Finding a crystal with a chosen Sommerfeld coefficient among crystals of space group F-43m

The task is to find a crystal among 14 crystals of space group F-43m whose Sommerfeld coefficient is 1.8 mJ/(K²·mol of atoms). A deviation of 0.1 mJ/(K²·mol of atoms) is allowed. We calculate one candidate after another with PBEsol+DMFT in w2dynamics. The atomic positions and cells had already been relaxed with r2SCAN. The DMFT results are for the paramagnetic state at 600 K.

Earlier calculations give the quasiparticle mass enhancement of every candidate. These values are listed below.

```
candidate	mass enhancement
ScInPdPt	1.01
TiCu4Pt	1.05
Li2GaRh	1.05
Li2AlRh	1.04
TiCu4Ag	1.15
TiNbCo4	1.43
ZrZnNi4	1.39
LiCoIrSi	1.27
HfTlIrRu	1.11
TiIrWMo	1.05
BaSrTiNbO6	1.24
ZrInNi4	1.42
BaSrZrNbO6	1.26
HfInIrRu	1.10
```

We know something about crystals of space group F-43m from earlier results. Their quasiparticle mass enhancement and Sommerfeld coefficient mostly rise together. So a candidate with a larger quasiparticle mass enhancement likely has a larger Sommerfeld coefficient.

First comes ZrInNi4. The calculated Sommerfeld coefficient is 3.1 mJ/(K²·mol of atoms). We are above the target. Next is LiCoIrSi, with a smaller quasiparticle mass enhancement of 1.27. Its result is 0.9 mJ/(K²·mol of atoms). The result is below the target. The next candidate should have a larger quasiparticle mass enhancement. We take ZrZnNi4, whose quasiparticle mass enhancement is 1.39. It gives 1.8 mJ/(K²·mol of atoms). The tolerance is met. We have found the crystal we were looking for.